To find the thickness of a film with (11-20) faces that gives MgZnSeS (P3m1) a band gap of 2.658 eV (within 0.030 eV), I ran a series of PBE calculations in Quantum ESPRESSO 7.5. The set of settings is fixed at 4.1, 6.1, 8.1 and 10.1 Å, and runs outside that set are not possible.

I started at 10.1 Å, which gives 2.428 eV. The first run used a setting at one end of the range, and its value came out too low. That leaves only the settings on one side, so the next run uses 8.1 Å. It gives 2.572 eV. The result moved toward the target but did not reach it. A run further along, at 4.1 Å, gives 3.074 eV. With the target between the values at 4.1 Å and 8.1 Å, the next setting is 6.1 Å. The result is 2.654 eV. That counts as a match for the target, and the search is finished after four runs.